Sought: the share of Ti replaced by Hf that gives Ba2SrTi3O9 (Cmmm) a lattice parameter c of 4.17 Å, within 0.01 Å. All runs were made with PBE in VASP. No settings other than 0, 33.3, 66.7 and 100 % were considered in the calculations.

First, a run at 33.3 % is performed, giving 4.07 Å. The result lies below the target. To find the direction, a second run is performed at 100 %, which yields 4.17 Å. The deviation from the target is within the tolerance. The search was therefore closed.